Here's the question. We have 8 crystals of space group C2. Which one has a maximum zone-centre phonon frequency without LO shift of 539 cm⁻¹, within 10 cm⁻¹? We calculate the maximum zone-centre phonon frequency without LO shift with PET-MAD-S 1.6 in UPET, one candidate at a time.

The table lists the mean atomic mass for each candidate. We have those numbers already.

| candidate | mean atomic mass (u) |
|---|---|
| ScIn3Bi2N6 | 74.28 |
| Ga4As3F3 | 56.07 |
| Ta2Nb2AsP3 | 89.44 |
| Ga4N3F3 | 37.79 |
| Sc3Ga2InN6 | 39.43 |
| TaNb2CN2 | 67.80 |
| Ga4P3F3 | 42.88 |
| Sc3InB2N6 | 29.61 |

For crystals of space group C2, a higher mean atomic mass mostly goes with a lower maximum zone-centre phonon frequency without LO shift. That is what earlier results show. So it guides our choice.

We start with Ta2Nb2AsP3. Its maximum zone-centre phonon frequency without LO shift comes out at 376 cm⁻¹. Below target. Next is ScIn3Bi2N6, whose mean atomic mass is lower, at 74.28 u. We get 532 cm⁻¹. This crystal fits. The search ends here.